**What thickness of a hydrogen-capped film with (11-20) faces gives Si2GeSn (R3m) the wanted band gap**

I search for the thickness of a hydrogen-capped film with (11-20) faces that gives Si2GeSn (R3m) a band gap of 1.11 eV (tolerance 0.06 eV), calculating with PBE+D3 in CP2K 2026.2. I did not relax the structures with the method used for these numbers. They were relaxed with r2SCAN first. Runs are possible at 4.1, 6.2, 8.3 and 10.3 Å only, so I have to work with those points.

First run at 4.1 Å: 2.18 eV. Result of the first run too high, and that run used the extreme setting at its end of the range. So I can only move one way. 8.3 Å gives 1.34 eV. The value moved toward the target without reaching it, so I continue to 10.3 Å and get 1.08 eV. Close enough to 1.11 eV. I stop the search after three runs.

Table of all runs so far, in the order made:

```
thickness (Å)  band gap (eV)
4.1                     2.18
8.3                     1.34
10.3                    1.08
```